Searching among crystals of space group Amm2 for a given longitudinal speed of sound

Calculations with MACE-MPA-0, carried out in MACE for one candidate after another, are used to find which of 11 crystals of space group Amm2 has a longitudinal speed of sound of 5.92 km/s within 0.10 km/s. Earlier calculations give the mean nearest-neighbour distance of each candidate, as listed in the following table.

\begin{tabular}{lr}
\hline
candidate & mean nearest-neighbour distance (Å) \\
\hline
Ba2TiRuO6 & 2.140 \\
CaHfSi2 & 2.633 \\
SrCa3Zn2N4 & 2.087 \\
MgZnCd2S4 & 2.445 \\
GaIn3SbP3 & 2.522 \\
Ca3Ti2SnO9 & 1.991 \\
Mn5NiGeSn & 2.559 \\
WMo5C6 & 2.189 \\
La2CdSi & 3.006 \\
SrTi2PbO6 & 1.995 \\
LaTaCoAu & 2.645 \\
\hline
\end{tabular}

Earlier results for crystals of space group Amm2 show that those with a larger mean nearest-neighbour distance mostly have a lower longitudinal speed of sound. This trend guides the choice of candidates.

Calculated first, La2CdSi has a longitudinal speed of sound of 3.51 km/s. The result lies below the target. The next candidate therefore has a smaller mean nearest-neighbour distance, namely MgZnCd2S4 at 2.445 Å, and gives 4.42 km/s. Below the target as it is, this result calls for a crystal with a smaller mean nearest-neighbour distance. The choice falls on SrCa3Zn2N4, with 2.087 Å, which gives 5.89 km/s. This crystal is the one sought, and the search ends after three runs.